**Finding the share of N replaced by Se that gives Zr4HfTiN6 (Cm) its wanted distance to the site's neighbours**

The task: find the share of N replaced by Se that gives Zr4HfTiN6 (Cm) a distance to the site's neighbours of 2.2827 Å, within 0.0100 Å. We use r2SCAN in the unnamed code. Only the settings 0, 5.56, 8.33 and 16.67 % are available for a run, and the search stays within them.

The first run, at 16.67 %, gives 2.5649 Å.

The search starts at the end of the available range, but the value there is too high. As a result, every remaining candidate lies on one side, and 5.56 % comes next. It yields 2.4772 Å.

We continue in the same direction to 0 %, since the last step did not go far enough. The result is 2.2759 Å.

This lies within the tolerance, so the search stops after three runs.